The target was a volume per atom of 20.8 Å³, within 0.5 Å³, among 14 crystals of space group P-1. Calculations used r2SCAN+D3(BJ) in the unnamed plane-wave code, one candidate at a time. For all candidates, the mean atomic mass was known beforehand:

```
candidate        mean atomic mass (u)
HgH4C3Br2N                      37.68
H16C11O2                         6.22
PtH12C12N2Cl4                   16.81
PbH22C16Br6N2F2                 19.73
TeH5C9ClO                       17.19
Te6H2C7                         56.78
H2C9S2N2Cl2                     16.07
H16Se2C11                       10.56
TeH2C10O2F4                     18.83
H2C7S6                          18.56
ZrHf2PtS8                       74.98
PH2C8OF3                        13.47
C4S3Br4                         42.17
H6C12S4N2Cl2O                   14.57
```

Earlier data on crystals of space group P-1 linked a higher mean atomic mass with a larger volume per atom in most cases. This relation, limited to crystals of space group P-1, directed the search.

For PH2C8OF3, the first candidate, the result was 11.8 Å³. Too low. A higher mean atomic mass was sought, and Te6H2C7, at 56.78 u, gave 20.9 Å³. This was the crystal sought, and the search for 20.8 Å³ ended after two runs.